## Matching a specified mean nearest-neighbour distance among crystals of space group P6/mmm

This search determines which of 11 crystals of space group P6/mmm reaches a mean nearest-neighbour distance of 2.6684 Å within 0.0400 Å. The mean nearest-neighbour distance is obtained with SCAN in GPAW, for one candidate per run.

Each candidate is listed with its mean atomic mass, which does not need to be calculated.

| candidate | mean atomic mass (u) |
|---|---|
| Ti | 47.9 |
| SrIn2 | 105.8 |
| RbAu5 | 178.4 |
| SrAu5 | 178.7 |
| KAu5 | 170.7 |
| NaAu5 | 168.0 |
| TaB2 | 67.5 |
| SrGa2 | 75.7 |
| VB2 | 24.2 |
| HfB2 | 66.7 |
| SrHg2 | 162.9 |

In earlier results for crystals of space group P6/mmm, crystals with a higher mean atomic mass mostly also had a larger mean nearest-neighbour distance, and this is used to direct the search.

Candidate 1: SrIn2. Calculated mean nearest-neighbour distance: 3.0753 Å.

Above target. Selecting a lower mean atomic mass: Ti, mean atomic mass 47.9 u, result 2.6936 Å.

This crystal meets the criterion, which concludes the search.